For Hg4TeS3 (P-4m2), the lattice parameter c depends on the share of Hg replaced by Bi. The aim is to find the setting that gives 12.025 Å within a tolerance of 0.020 Å, and PET-OMAD-S calculations in UPET 0.3.1 are used for this. It is assumed that runs are possible at 0, 6.25, 12.5 and 25 % and at no other settings.

A first run is made at 12.5 %, and a value of 11.918 Å is obtained.

A value below the target is obtained, and a second point is needed to see the trend. At 0 %, the result is 12.025 Å.

Since this lies within the tolerance, no further run is needed.